## Finding the biaxial strain in the (0001) plane that gives WMoN2 (P-6m2) the wanted mean nearest-neighbour distance

Here we search for the biaxial strain in the (0001) plane that gives WMoN2 (P-6m2) a mean nearest-neighbour distance of 2.1735 Å, within 0.0010 Å. Each run is a calculation with PET-MAD-S 1.6 in UPET. The available settings are -2, -1, 0, +1 and +2 %, and runs can only be done at these values.

We start at 0 % and get 2.1691 Å. The value so far is too low. Since stretching a crystal usually moves its atoms apart, the next run uses +1 %, and it gives 2.1740 Å. This result is within the tolerance, and we are done after two runs.